Search among crystals that contain iron for a given Young's modulus

The task is to find, among 12 crystals that contain iron, one whose Young's modulus is 134 GPa within 7 GPa. Calculations use WC in SIESTA 5.4.2, one crystal at a time. Earlier calculations give the following formation energy for the candidates.

```json
[
  {"candidate": "FeAu3", "structure": "Cu3Au type", "formation energy (eV/atom)": 0.2233},
  {"candidate": "TaFe3", "structure": "Fm-3m", "formation energy (eV/atom)": -0.1131},
  {"candidate": "FeSi", "structure": "CsCl type", "formation energy (eV/atom)": -0.5646},
  {"candidate": "Fe3Au", "structure": "Cu3Au type", "formation energy (eV/atom)": 0.1660},
  {"candidate": "FeRh", "structure": "CsCl type", "formation energy (eV/atom)": -0.0307},
  {"candidate": "VFeSb", "structure": "half-Heusler", "formation energy (eV/atom)": -0.1679},
  {"candidate": "FeRuSe4", "structure": "P2/m", "formation energy (eV/atom)": -0.3769},
  {"candidate": "FeSi", "structure": "P2_13", "formation energy (eV/atom)": -0.5747},
  {"candidate": "TaFeSb", "structure": "half-Heusler", "formation energy (eV/atom)": -0.2632},
  {"candidate": "NbFeSb", "structure": "half-Heusler", "formation energy (eV/atom)": -0.3221},
  {"candidate": "AlFeBi2O6", "structure": "R3", "formation energy (eV/atom)": -1.8257},
  {"candidate": "FeRuS4", "structure": "P2/m", "formation energy (eV/atom)": -0.8046}
]
```

Guide for crystals that contain iron, from earlier results: a higher formation energy mostly comes with a lower Young's modulus. First: AlFeBi2O6, with a Young's modulus of 175 GPa. Too high. Next comes FeRuS4, with a higher formation energy of −0.8046 eV/atom, giving 298 GPa. FeRuS4 goes the wrong way despite its formation energy. Other factors count too, and the search continues. Since the result lies above the target, the next candidate has a higher formation energy. It is FeAu3, at 0.2233 eV/atom, and it gives 27 GPa. On a straight line through the last two points, the target lies near a formation energy of −0.1825 eV/atom. VFeSb (−0.1679 eV/atom) is nearest and yields 136 GPa. This is the crystal the search was for, and no further candidate is checked.